At what share of Ta replaced by Nb does Ta2SeO3 (P3m1) reach a density of 7.75 g/cm³, within 0.20 g/cm³? I worked it out with PBE+D3(BJ) calculations in the unnamed code. I can only run the calculations at 0, 16.7, 50, 83.3 and 100 %, so the answer has to come from one of those settings.

I started at 0 % and got 9.46 g/cm³.

With the first run placed at one end of the range of settings and its result too high, all remaining candidates lie on a single side. Among them, 50 % comes next, and it gives 7.80 g/cm³. This one is on target: 50 % gives 7.80 g/cm³. In total I needed two runs.